The question is which of 9 crystals that contain silicon has a minimum direct gap of 1.729 eV, within 0.200 eV. The minimum direct gap is calculated with r2SCAN+rVV10 in the unnamed plane-wave code, one candidate at a time.

For all candidates, the mean atomic mass is known beforehand, as shown below.

```
candidate           mean atomic mass (u)
Cs2SiF6 (Fm-3m)                    45.32
Zn4SiGeSn2O12 (R3)                 39.58
Ba2SiN2Cl2 (C2/m)                  57.38
Y2Si2O7 (P2_1/c)                   31.45
Si3N4 (P6_3/m)                     20.04
Zr2SiGeO8 (I-4)                    34.26
TiSi3O8 (P3m1)                     21.68
RuSi (P2_13)                       64.58
Sr3SiO (Pnma)                      61.39
```

For crystals that contain silicon, earlier calculations indicate that the minimum direct gap is mostly smaller where the mean atomic mass is higher. The search made use of this. Starting with Sr3SiO, the calculation gives a minimum direct gap of 0.504 eV. Since the value falls short of the target, the next candidate is Cs2SiF6, whose mean atomic mass is lower at 45.32 u. Its result is 8.143 eV. Drawing a straight line through the last two points suggests a mean atomic mass of roughly 58.81 u, and Ba2SiN2Cl2, at 57.38 u, is the closest candidate left. Its value is 3.432 eV. The search ended without a match. Taken together, the results and the rule that guided the search place the sought crystal at a mean atomic mass between 57.38 u and 61.39 u, yet none of the remaining candidates falls within that interval. The closest value obtained was that of Sr3SiO, at 0.504 eV.